Finding the share of Se replaced by Te that gives InCuSeS (P1) the density we want

I searched for the share of Se replaced by Te at which the density of InCuSeS (P1) is 5.38 g/cm³, give or take 0.01 g/cm³, using PBEsol in the unnamed code. Only 0, 25, 50, 75 and 100 % are available as settings for these runs.

The run at 50 % came first, with 5.52 g/cm³. The value was above the target, so I added a run at 75 % to see the direction. That gave 5.59 g/cm³. Going by a straight line through the last two points, about 0 % should hit the target. The nearest setting, 0 %, gave 5.37 g/cm³. This lands close enough to the target of 5.38 g/cm³, and the search ended after three runs.